# SnSiO4 (Cmmm): finding the pressure that gives a chosen lattice parameter b

For SnSiO4 (Cmmm), the lattice parameter b depends on the pressure. Runs with rigid-ion Morse in LAMMPS are used to find where it equals 6.498 Å, within 0.004 Å. The available runs are limited to 0, 2, 4 and 8 GPa.

Starting at 0 GPa, we obtain 6.534 Å.

The current value is too high. Since pressure usually shortens the lattice parameters, the setting should move accordingly. The next run uses 2 GPa. Its value is 6.515 Å.

By a linear estimate, the target lies at about 3.8 GPa. The closest setting we can use is 4 GPa, which gives 6.496 Å.

The result falls within the tolerance around the target. The search is complete after three runs.

The complete sequence of runs is given in the table that follows. Each row corresponds to one run, in chronological order.

```
pressure (GPa)  b (Å)
0               6.534
2               6.515
4               6.496
```